### Finding the strain along [010] under uniaxial stress that gives TaVCr3N5 (Cm) its wanted volume per atom

We ask at which strain along [010] under uniaxial stress the volume per atom of TaVCr3N5 (Cm) reaches 9.078 Å³, within 0.008 Å³, and answer this with calculations using MACE-MPA-0 in MACE. Only the settings 0, +1.2, +2.4 and +3.6 % enter the calculations, so the answer must come from among them.

A first run at 0 % returns 8.925 Å³. The value so far is too low. Since stretching a crystal usually gives it more volume, the search moves to +1.2 %, which gives 8.978 Å³. From the last two runs, a linear estimate gives about +3.5 %. The nearest setting we can use is +3.6 %, which yields 9.083 Å³. This meets the target of 9.078 Å³ within the tolerance, so no further runs are needed.